We want the band gap of SiC3 (P-4m2) at 1.86 eV, within 0.03 eV, and need the biaxial strain in the (001) plane that gets us there. Method: GFN1-xTB, program: tblite. The available settings are limited to -2, -1, 0, +1 and +2 %, and the answer must be sought among these.

Starting point 0 %, result 1.99 eV.

Too high so far. To see which direction helps, a second run at +1 %: 2.14 eV.

The linear estimate says about -0.9 %. We ran the nearest available setting, -1 %, and got 1.84 eV.

That matches 1.86 eV within the tolerance. Search finished.